## Going through crystals that contain sulfur for one with the wanted effective electron mass

This search goes through 11 crystals that contain sulfur looking for an effective electron mass of 0.94 mₑ (tolerance 0.03 mₑ). Each candidate is calculated on its own, using PBE in SIESTA. The table below gives the minimum direct gap of each candidate, taken from earlier calculations.

| candidate | structure | minimum direct gap (eV) |
|---|---|---|
| Sc2CdS4 | I-42d | 1.255 |
| BaAg2S2 | I4/mmm | 0.950 |
| La2Se2S | P-6m2 | 1.487 |
| ZnCd3Se2S2 | Pm | 0.768 |
| Ba3Zr2S7 | I4/mmm | 0.757 |
| TiZnSb2S6 | R3 | 0.873 |
| YTlS2 | R-3m | 2.556 |
| Zn3CdSe2S2 | P3m1 | 1.408 |
| Rb2PtS2 | Immm | 1.768 |
| TiCdSb2S6 | R3 | 0.933 |
| HfSO | P2_13 | 3.494 |

Among crystals that contain sulfur, a larger minimum direct gap mostly goes with a larger effective electron mass in earlier results. We use that to guide the choice.

1. TiZnSb2S6 goes first and gives 0.72 mₑ.
2. That falls short. Trying a larger minimum direct gap with Zn3CdSe2S2 (1.408 eV) gives 0.13 mₑ.
3. The result for Zn3CdSe2S2 goes against the guide, so there is more at play than minimum direct gap. We keep going. Since the value is too low, we try HfSO, which has a larger minimum direct gap (3.494 eV). It gives 0.93 mₑ.

That matches 0.94 mₑ within the tolerance, so this is our crystal.